The task is to find the share of V replaced by Nb that brings the mean nearest-neighbour distance of V3Ni (Pm-3n) to 2.41 Å, within 0.01 Å. Each run is a calculation with r2SCAN in the unnamed code. The calculations are limited to the settings 0, 16.7, 66.7, 83.3 and 100 %.

Step 1: run at 66.7 %. The value is 2.52 Å.

We are above the target. To find the direction, we make a second run at 100 %. It yields 2.61 Å.

From the last two points, a straight line predicts the target at roughly 26 %. We choose 16.7 %, which is closest. The result is 2.41 Å.

This lies within the tolerance, so we are done.